## Tuning the density of Ba3SrZr2O8 (Amm2) by strain along [001] under uniaxial stress

The aim was to find the strain along [001] under uniaxial stress at which Ba3SrZr2O8 (Amm2) has a density of 5.867 g/cm³, to within 0.007 g/cm³, using PBEsol calculations in VASP 6.6.1. Calculations are available only at -1.5, 0, +1.5 and +3 %, so the answer is limited to these settings.

The search began at 0 %, where the value is 5.910 g/cm³. The value so far is too high, and since stretching a crystal usually lowers its density, the next run moved to +3 %, which gave 5.815 g/cm³. A straight line through the last two runs reaches the target at about +1.4 %. The nearest available setting is +1.5 %, which gives 5.864 g/cm³. That is close enough to the target, 5.867 g/cm³, and the search stops here after three runs.

A complete list of these runs, in the order in which they were made, is given in the table that follows.

```
strain (%)  density (g/cm³)
0                     5.910
3                     5.815
1.5                   5.864
```